Using AM05 in VASP, the density of states near the Fermi level is calculated for candidates from 10 crystals of space group Pm in turn until one lies within 0.020 states/eV per atom of 0.365 states/eV per atom. Before the present calculations, each structure was relaxed with PBE.

Known values of mean atomic mass for all candidates are listed here.

| candidate | mean atomic mass (u) |
|---|---|
| PtIrSiGe | 122.00 |
| PdPtSiGe | 100.55 |
| MnCoTe2S2 | 72.20 |
| NiPd2PtGe4 | 94.64 |
| TaNb3P4 | 72.95 |
| TaNb3N4 | 64.46 |
| NiPtSiGe | 88.62 |
| CoPtSiGe | 88.68 |
| Pt4Si3Ge | 117.15 |
| ZnCu3Se3S | 65.62 |

The candidates are crystals of space group Pm. For such crystals of space group Pm, earlier results link a higher mean atomic mass with a lower density of states near the Fermi level in most cases. The choice relies on this link.

1. The first calculation, for TaNb3P4, yields a density of states near the Fermi level of 0.696 states/eV per atom.
2. The value exceeds the target, so the search moves to a higher mean atomic mass. PdPtSiGe, at 100.55 u, gives 0.256 states/eV per atom.
3. Fitting a straight line to the last two points gives a target mean atomic mass near 93.71 u. NiPd2PtGe4, with 94.64 u, is the nearest candidate left and gives 0.320 states/eV per atom.
4. Joining the two most recent results by a straight line indicates a mean atomic mass of about 90.48 u. Among those left, CoPtSiGe (88.68 u) lies nearest and gives 0.240 states/eV per atom.
5. Contrary to the expected trend, CoPtSiGe moved the value away from the target. The mean atomic mass is therefore not the only factor, and the search goes on. To bring the value up, NiPtSiGe is calculated next, with a lower mean atomic mass of 88.62 u. It yields 0.364 states/eV per atom.

With this result the target of 0.365 states/eV per atom is met, and the search stops after five runs.